**Using share of Si replaced by Ge to steer WSi2 (I4/mmm) toward a chosen bulk modulus**

The aim is to find the share of Si replaced by Ge at which WSi2 (I4/mmm) has a bulk modulus of 199 GPa, to within 2 GPa. The runs use r2SCAN in the unnamed plane-wave code. We can only run the calculations at 0, 25, 50, 75 and 100 %.

First setting: 50 %. Result: 210 GPa.

Too high so far. To learn which way to move, we add a run at 0 %, which gives 234 GPa.

The linear estimate from the last two runs puts the target near 73 %. We run at 75 %, the closest setting available, and get 200 GPa.

This meets the target of 199 GPa within the tolerance. The search is complete.